The mean nearest-neighbour distance of InBiS2 (P-6m2) should come to 2.65 Å, within 0.01 Å. Runs with AM05 in VASP 6.6.1 search for the pressure that gives it. We can run at 0, 1.5, 3 and 6 GPa only.

First run at 0 GPa: 2.72 Å. Because pressure usually brings the atoms closer together, a value that is too high points to 1.5 GPa as the next setting. It gives 2.68 Å.

A straight line through the two latest runs hits the target at about 2.6 GPa. At 3 GPa, the nearest available setting, the result is 2.65 Å. This is within tolerance of the target, so the search ends.

The table lists every run from this page in the order it was made.

| pressure (GPa) | mean nearest-neighbour distance (Å) |
|---|---|
| 0 | 2.72 |
| 1.5 | 2.68 |
| 3 | 2.65 |